Goal: find the biaxial strain in the (010) plane at which TaNbP2 (C2) has an in-plane stress of −4.34 GPa, within 0.40 GPa. We use LDA calculations in SIESTA. The data set covers -1, -0.5, +0.5 and +1 % and no other settings.

Run 1 is at +1 %. The result is 4.16 GPa. The current value is too high. The next setting is +0.5 %, because more stretching needs more tensile stress. The result is 2.10 GPa. A linear estimate places the target at about −1.06 %. So the next run is at −1 %, which gives −4.26 GPa. The result is within the tolerance, so no further run is needed.

The table below lists all runs described above, in the order they were made.

```json
[
  {"strain (%)": 1, "in-plane stress (GPa)": 4.16},
  {"strain (%)": 0.5, "in-plane stress (GPa)": 2.10},
  {"strain (%)": -1, "in-plane stress (GPa)": -4.26}
]
```